## Finding the right biaxial strain in the (001) plane for a chosen band gap in CdTe (zinc blende)

We look for the biaxial strain in the (001) plane that gives CdTe (zinc blende) a band gap of 0.73 eV, within 0.01 eV. Each run is an RPBE calculation in PySCF. The structures themselves were not relaxed here. That was done before, with PBEsol. Runs were possible at a fixed set of settings only. These were 0, +0.5, +1 and +1.5 %.

A first calculation at 0 % gives 0.84 eV. A value that is too high at an end of the range leaves just one direction to go. So the search moves to +1 %. This run gives 0.76 eV.

A linear estimate from the last two results points to about +1.38 %. We run the closest setting, +1.5 %, and get 0.73 eV. That is within the tolerance, and the search ends.